**Step by step: screening crystals of space group I4/mmm that contain phosphorus for their density of states near the Fermi level**

We want to find, among 10 crystals of space group I4/mmm that contain phosphorus, a crystal with a density of states near the Fermi level of 0.19 states/eV per atom, allowing 0.01 states/eV per atom either way. The density of states near the Fermi level is calculated for one candidate after another with PBEsol in SIESTA.

The following table collects the volume per atom of each candidate from earlier calculations.

```
candidate  volume per atom (Å³)
Ti4CdP4S                  18.45
LaRu2P2                   17.11
YAu2P2                    18.30
CaCu2P2                   15.22
YNi2P2                    13.72
SrCu2P2                   16.40
BaRu2P2                   19.32
CsTi2P2                   25.41
CaPd2P2                   16.38
LiCu2P2                   14.00
```

Earlier results tell us something helpful about crystals of space group I4/mmm that contain phosphorus: those with a larger volume per atom mostly have a higher density of states near the Fermi level. We let this guide the search. Our first calculation is for YAu2P2, with a result of 0.39 states/eV per atom. Too high. The next candidate should have a smaller volume per atom, so we take LiCu2P2, at 14.00 Å³, and get 0.19 states/eV per atom. This crystal matches the target closely enough, and the search is complete.